Here we search 9 crystals that contain nitrogen for a Sommerfeld coefficient of 0.920 mJ/(K²·mol of atoms). The tolerance is 0.020 mJ/(K²·mol of atoms). We calculate one candidate after the other with PBEsol+DMFT in w2dynamics 1.1.5 on the bands of Quantum ESPRESSO 7.5. The geometry of each crystal was relaxed earlier, using r2SCAN. DMFT describes the paramagnet at 600 K. First, the quasiparticle mass enhancement of every candidate. Earlier calculations give these values:

```
candidate  structure  mass enhancement
ZrNbN2         P-6m2             1.022
WMoN2           Pmm2             1.067
ZrTi2N3       I4/mmm             1.181
V4N5            I4/m             1.283
TaMoN2          Pmma             1.117
Zr2TiTaN2       Amm2             1.044
TiTa2N3         Amm2             1.113
VMoN            Imma             1.262
TaNbCN          Pmm2             1.046
```

We can lean on earlier results for crystals that contain nitrogen. In those, crystals with a larger quasiparticle mass enhancement mostly had a larger Sommerfeld coefficient. The choice follows this trend. First up is TiTa2N3, with a Sommerfeld coefficient of 1.327 mJ/(K²·mol of atoms). That is too high. So next we pick a crystal with a smaller quasiparticle mass enhancement: ZrNbN2, at 1.022. It gives 0.844 mJ/(K²·mol of atoms). From the last two results, a straight line points to a quasiparticle mass enhancement of roughly 1.036. We take Zr2TiTaN2, with 1.044, as the closest. It gives 1.020 mJ/(K²·mol of atoms). After three runs, the search stops here without a match. The results so far, read together with the rule that guided the search, put the wanted quasiparticle mass enhancement between 1.022 and 1.044. None of the untried candidates falls in that range. The closest result was for ZrNbN2, at 0.844 mJ/(K²·mol of atoms).